## Adjusting biaxial strain in the (001) plane to set the strain normal to the plane of SiGeSnN4 (Cm)

This search determines the biaxial strain in the (001) plane that brings the strain normal to the plane of SiGeSnN4 (Cm) to -0.24 %, within 0.03 %. Calculations use PET-OMat-S+D3(BJ) and are performed in UPET 0.3.1. Runs are available only at the following settings: -1, -0.5, +0.5 and +1 %.

Starting at +0.5 %, the result is -0.13 %.
Because a crystal that is stretched in a plane usually gets thinner across it, and the value obtained so far is too high, the search moves to +1 %. This run gives -0.24 %.
At +1 %, with -0.24 %, the condition is fulfilled, and the search ends after two runs.